## SrFeO2 (P4/mmm): finding the biaxial strain in the (001) plane that gives the wanted density

The question is at what biaxial strain in the (001) plane the density of SrFeO2 (P4/mmm) reaches 5.454 g/cm³, to within 0.008 g/cm³. It is answered by calculations with WC in SIESTA. We can run at 0, +0.8, +1.6 and +2.4 % and at no other settings.

We begin at 0 %, which gives 5.610 g/cm³. Because stretching a crystal usually lowers its density, and the current value is too high, +0.8 % is the setting to try next. It gives 5.556 g/cm³.

Drawing a straight line through the last two points puts the target near +2.31 %. We run the nearest available setting, +2.4 %, and get 5.453 g/cm³. Inside the tolerance, so no further runs are needed. Three runs in all.